Among 14 point defects in crystals that contain antimony, a crystal with a change in volume per atom of −1.46 % (tolerance 0.10 %) is sought. Candidates are calculated one after the other with PBEsol using the unnamed plane-wave code. Values of the distance to the site's neighbours are available for all candidates from earlier calculations. They are set out in the following table.

| candidate | crystal structure | defect | mean distance to neighbours (Å) |
|---|---|---|---|
| In6SbP5 | Cm | Si-doped, cell of 36 atoms | 2.54 |
| Al2SbAs | R3m | Zn-doped, cell of 32 atoms | 2.52 |
| Al2Ga3InSb6 | P31m | Pb-doped, cell of 36 atoms | 2.93 |
| ZnHgSn2Sb4 | I-4 | In-doped, cell of 32 atoms | 2.81 |
| Ga4CdSb4Se | R3m | I-doped, cell of 40 atoms | 2.97 |
| In2SbP | R3m | Sn-doped, cell of 28 atoms | 2.74 |
| SbAs3Te3Se3 | P1 | Sn-doped, cell of 30 atoms | 2.97 |
| GaAlSb2 | I-42d | As-doped, cell of 32 atoms | 2.51 |
| HgGeSb2 | R3m | S-doped, cell of 28 atoms | 2.85 |
| In2SbAs | R3m | Sn-doped, cell of 28 atoms | 2.75 |
| PbSb2O6 | P-31m | Sn-doped, cell of 54 atoms | 2.07 |
| Ga4In2Sb3P3 | Pmm2 | Zn-doped, cell of 24 atoms | 2.56 |
| Al6InSb7 | R3m | 14.3% Si | 2.53 |
| GaSb | zinc blende | 12.5% Ag | 2.65 |

For point defects in crystals that contain antimony, a larger change in volume per atom has mostly been found together with a larger distance to the site's neighbours in earlier results, and candidates are chosen on this basis. For Pb-doped Al2Ga3InSb6, the first candidate, a change in volume per atom of 1.95 % is calculated. Since the result is too high, a smaller distance to the site's neighbours is required. The candidate As-doped GaAlSb2 (2.51 Å) gives −1.44 %. This is the crystal that was sought, and the search ends after two runs.